This section records a search among 14 sheets that contain sulfur for one with an electron affinity of 4.7 eV, with a tolerance of 0.1 eV. Candidates are calculated one after another with HSE06 using VASP. Each structure had first been relaxed with PBE+D3(BJ). Values of the band gap for all candidates, obtained in earlier calculations, are collected in the table below.

| candidate | form | band gap (eV) |
|---|---|---|
| WMoS4 | 3 layers | 1.590 |
| HfSnSe2S2 | 2 layers | 0.177 |
| HfTiS4 | 3 layers | 0.985 |
| HfS2 | 2 layers | 1.942 |
| SnS2 | single layer | 2.411 |
| WS2 | parallel, S over S | 2.283 |
| Mo2TeS3 | 2 layers | 1.627 |
| InS | 4 layers | 1.944 |
| MoS2 | 3 layers | 1.593 |
| Bi2Se2S | single layer | 1.554 |
| ZrHf3Se4S4 | single layer | 1.366 |
| Hf2SeS3 | 2 layers | 1.524 |
| As2S3 | single layer | 2.913 |
| Pt3SnS8 | 2 layers | 1.669 |

Previous work on sheets that contain sulfur shows that a larger band gap usually goes with a smaller electron affinity. Within sheets that contain sulfur, this serves as a guide when choosing which candidate to calculate.

For WS2, the first candidate, the electron affinity comes out at 3.7 eV. This is too low, so the next candidate has a smaller band gap: ZrHf3Se4S4, with 1.366 eV. It gives 4.9 eV. A linear estimate based on the last two results puts the required band gap at about 1.519 eV. The nearest candidate left is Hf2SeS3, with 1.524 eV, and the calculation gives 4.9 eV. The result is above the target, which points to a crystal with a larger band gap. Mo2TeS3, whose band gap is 1.627 eV, gives 4.6 eV. Being within the tolerance, this crystal satisfies the search, and no further candidates are examined.